# Exercise: choosing among point defects in crystals that contain arsenic by substitution energy

Exercise: which of 15 point defects in crystals that contain arsenic has a substitution energy of 2.819 eV, within 0.100 eV? The substitution energy is calculated with r2SCAN+D3(BJ)-ATM in the unnamed plane-wave code, one candidate at a time. Below, change in volume per atom for each candidate, taken from earlier calculations.

```
candidate     crystal structure                                                             defect  change in volume (%)
CuGe2As3                     Cc                                         Si-doped, cell of 36 atoms                 -0.47
Ga3AlAs4                  P-4m2  Ge-doped, +1% biaxial strain in the (001) plane, cell of 32 atoms                  0.35
Ta4As3P                      C2                                         Sb-doped, cell of 32 atoms                  1.36
CaCuAs                 P6_3/mmc                                         Te-doped, cell of 24 atoms                  2.73
AlAs                zinc blende                                         Bi-doped, cell of 54 atoms                  1.28
Al5In2As4P3                 R3m                                         Sn-doped, cell of 42 atoms                  1.84
CdSiAs2                   I-42d                                         Au-doped, cell of 40 atoms                 -0.63
Al2GaInAsP3                  Cm                                         Cd-doped, cell of 48 atoms                  0.78
BiAs2S4                      P1                                         Ge-doped, cell of 28 atoms                 -0.70
Ga2CuAsSe2                I-4m2                                         Sn-doped, cell of 54 atoms                  1.13
GaAs                zinc blende                                         Sb-doped, cell of 32 atoms                  3.04
TaAs                     I4_1md                                          V-doped, cell of 36 atoms                 -0.64
Sb2AsS2                    C2/m                                         Al-doped, cell of 30 atoms                 -0.64
CuAsS                      Pnma                                         Cl-doped, cell of 24 atoms                  1.76
Ga6In2Sb3As5               P3m1                                         Se-doped, cell of 48 atoms                 -0.58
```

Guide: in earlier results for point defects in crystals that contain arsenic, the substitution energy is mostly higher where the change in volume per atom is larger.

The search begins with V-doped TaAs, giving 0.404 eV. To bring the value up, we choose a larger change in volume per atom. Te-doped CaCuAs has 2.73 % and gives 0.876 eV. This is too low, so a crystal with a larger change in volume per atom comes next: Sb-doped GaAs, with a change in volume per atom of 3.04 %. It gives 2.839 eV. This crystal meets the tolerance and ends the search.